### Searching crystals of three elements for a chosen Fermi velocity

Here we look for a crystal with a Fermi velocity of 3.705 ×10⁵ m/s, within 0.090 ×10⁵ m/s, among 9 crystals of three elements. One candidate at a time is calculated with PBE using the unnamed code. These calculations start from structures that had already been relaxed with PBEsol. The mean atomic mass of each candidate is already known, as listed in the table below.

<table>
<tr><th>candidate</th><th>mean atomic mass (u)</th></tr>
<tr><td>NbCo2Cu (P3m1)</td><td>69</td></tr>
<tr><td>MnGaNi2 (Heusler)</td><td>61</td></tr>
<tr><td>CuPtTe2 (P4/mmm)</td><td>128</td></tr>
<tr><td>Co2CuW (P3m1)</td><td>91</td></tr>
<tr><td>Cd2TeSe (R-3m)</td><td>108</td></tr>
<tr><td>LaMnZn2 (P4/mmm)</td><td>81</td></tr>
<tr><td>LiVSe2 (R-3m)</td><td>54</td></tr>
<tr><td>HfCo2Cu (P3m1)</td><td>90</td></tr>
<tr><td>TiCo2Cu (P3m1)</td><td>57</td></tr>
</table>

Since earlier results for crystals of three elements show that a higher mean atomic mass mostly comes with a higher Fermi velocity, the mean atomic mass gives us a hint about where to look. As a first try, NbCo2Cu gives 3.132 ×10⁵ m/s. This is too low, so a crystal with a higher mean atomic mass is taken next: LaMnZn2, with 81 u. It gives 3.752 ×10⁵ m/s. This crystal matches the target, which ends the search after two runs.